Using LAK in VASP 6.6.1, the band gap is calculated candidate by candidate until one of the 11 crystals that contain iodine comes within 0.20 eV of 4.75 eV. The geometries come from an earlier relaxation with PBE. Below, each candidate is shown with its mean atomic mass, which is available in advance.

```
candidate,structure,mean atomic mass (u)
Cs2TeI6,Fm-3m,128
Li4H3IO3,P2_1/m,19
CsRbICl,R3m,95
Cs2GaTlI3F3,R3m,98
CsSnI3,cubic perovskite,126
Cs2PtI6,Fm-3m,136
CsRbSn2I6,P4/mmm,122
CsPbI2Cl,P4/mmm,126
K4I3Cl,Pm-3m,72
Li2MgI4,P-42m,78
Au2PTe3I2,Pm,133
```

For crystals that contain iodine, earlier results suggest that the band gap is mostly smaller where the mean atomic mass is higher. Candidates are chosen with this in mind. The first candidate is Cs2PtI6, and its band gap comes out as 0.93 eV. Since the value is below the target, a candidate with a lower mean atomic mass is chosen: K4I3Cl, at 72 u. Its result is 4.48 eV. The result falls short of the target. Moving to a lower mean atomic mass, the next candidate is Li4H3IO3 (19 u), which gives 4.75 eV. This crystal is the one that was looked for, found after three runs.